## How to find the biaxial strain in the (010) plane that gives WMo3Te8 (Imm2) a wanted density

We want to find the biaxial strain in the (010) plane at which WMo3Te8 (Imm2) has a density of 8.322 g/cm³, allowing 0.009 g/cm³ either way. Each run is a calculation with rev-vdW-DF2 in VASP 6.6.1. Runs are available at -1.5, -1, -0.5 and 0 % and at no other settings.

Starting at 0 %, the calculation returns 8.139 g/cm³.
Our current value is too low. Because stretching a crystal usually lowers its density, the next run uses -0.5 %, and the result is 8.200 g/cm³.
The straight line through our last two points crosses the target near -1.50 %. Running at -1.5 %, the closest setting, gives 8.323 g/cm³.
This is within the tolerance of the target, so the search ends here after three runs.